Mean nearest-neighbour distance of NbWSi2Ge2 (C2/m) as a function of biaxial strain in the (001) plane

I ran PBEsol in VASP to find the biaxial strain in the (001) plane at which NbWSi2Ge2 (C2/m) reaches a mean nearest-neighbour distance of 2.6764 Å. The tolerance was 0.0020 Å. At the moment the only settings I can compute are -1.6, -0.8, 0, +0.8 and +1.6 %.

I started at 0 %. That gives 2.6606 Å. The current value is too low. The relevant fact here is that stretching a crystal usually moves its atoms apart. Following it, the next setting is +1.6 %. That run gives 2.6773 Å. This is close enough to 2.6764 Å. The search ends after two runs.